**Finding a target density for Ti4CN3 (Cmmm) by varying the biaxial strain in the (100) plane**

At which biaxial strain in the (100) plane does the density of Ti4CN3 (Cmmm) reach 5.201 g/cm³, within 0.008 g/cm³? We answer this with calculations using PBE in VASP. Runs are available at -1, -0.5, 0, +0.5 and +1 % and at no other settings.

Our starting point is −1 %, which gives 5.312 g/cm³. The value so far is too high. We know that stretching a crystal usually lowers its density, so the next setting to try is −0.5 %. It gives 5.274 g/cm³.

A linear estimate from the last two runs points to about +0.46 %. The nearest setting available is +0.5 %, and there the result is 5.198 g/cm³. This lies within the tolerance, so we are done.

To close this part, the following table gathers all the runs in the order they were carried out.

| strain (%) | density (g/cm³) |
|---|---|
| −1 | 5.312 |
| −0.5 | 5.274 |
| 0.5 | 5.198 |